**Identification of a crystal with the required effective hole mass among crystals that contain hafnium**

From 9 crystals that contain hafnium, a crystal with an effective hole mass of 1.197 mₑ, within 0.030 mₑ, is to be found. Candidates are calculated singly with WC in SIESTA 5.4.2. The calculations were based on structures previously relaxed with r2SCAN. For each candidate, the minimum direct gap from previous calculations is shown in the table below.

| candidate | minimum direct gap (eV) |
|---|---|
| Ca3HfSnO7 (I4mm) | 3.4 |
| BaSrHf2O6 (Fm-3m) | 3.5 |
| HfSiSn2O8 (Cmmm) | 2.0 |
| CaHf2PbO6 (I-42m) | 3.3 |
| HfWO5 (Pm) | 1.7 |
| HfPbO3 (Amm2) | 2.8 |
| Ca3ZrHfO7 (I4mm) | 3.5 |
| Sr3HfTiO7 (I4mm) | 2.1 |
| HfSi4GeN8 (Pm) | 2.9 |

For crystals that contain hafnium, earlier calculations indicate that the effective hole mass is mostly smaller where the minimum direct gap is larger. Candidates are selected with this in mind.

For Ca3HfSnO7, the first candidate, the effective hole mass comes out as 1.262 mₑ. The result is too high. BaSrHf2O6, whose minimum direct gap is larger at 3.5 eV, follows and gives 1.192 mₑ. The search among the crystals ends here, since this one fulfils the condition.